This section looks for the strain along [111] under uniaxial stress that brings the transverse strain of BP (zinc blende) to 0.25 % within 0.02 %. Each run is a PBEsol calculation in ABINIT 10.8.3. Runs can only be done at the following settings: -2.4, -1.2, +1.2 and +2.4 %.

The first setting is +1.2 %, which gives −0.11 %. A value that is too low has to be corrected, and because a crystal that is stretched in one direction usually shrinks across it, the correction means going to −1.2 %. That run gives 0.12 %. A linear estimate from the last two runs points to about −2.6 %. We take −2.4 %, the closest available setting, and get 0.24 %. That falls within the tolerance, so the search is finished.